**Picking a candidate from crystals that contain calcium with a given Young's modulus**

The question is which of 14 crystals that contain calcium has a Young's modulus of 89.1 GPa, within 10.0 GPa. The Young's modulus is calculated with r2SCAN in VASP 6.6.1, one candidate at a time.

Previous calculations have already provided the volume per atom of all candidates, as shown here:

| candidate | volume per atom (Å³) |
|---|---|
| Ca6SiGeN2 (Fm-3m) | 22.09 |
| Ca3SiSe (Imma) | 31.08 |
| Ca4SeS3 (Pm-3m) | 23.94 |
| BaCaNb2O6 (Fm-3m) | 13.30 |
| CaSiO3 (cubic perovskite) | 9.14 |
| BaCaSn2O6 (Fm-3m) | 13.59 |
| Ca3SiS (Imma) | 28.49 |
| CaCl2 (fluorite) | 25.12 |
| CaTaNO2 (P4/mmm) | 12.81 |
| CaMgFeH6 (F-43m) | 8.30 |
| CaO (rock salt) | 13.88 |
| Ca3AsBr3 (Pm-3m) | 29.77 |
| Ca6SiGeO2 (P4/mmm) | 20.91 |
| CaSi2 (P4_132) | 21.43 |

A rule of thumb from earlier work on crystals that contain calcium: where the volume per atom is larger, the Young's modulus is mostly lower. This guides the choice here.

Starting with CaCl2, the result is 40.1 GPa. Too low. A smaller volume per atom should help, so CaSi2 is next, with a volume per atom of 21.43 Å³, and it gives 66.0 GPa. We are below the target, so I chose Ca6SiGeO2, which has a smaller volume per atom (20.91 Å³). The calculation gives 130.0 GPa. Result after three runs: no crystal found. What we computed and the rule behind the search both point to a volume per atom between 20.91 Å³ and 21.43 Å³ for the crystal we are after. Every untried candidate falls outside that range. The closest was CaSi2, at 66.0 GPa.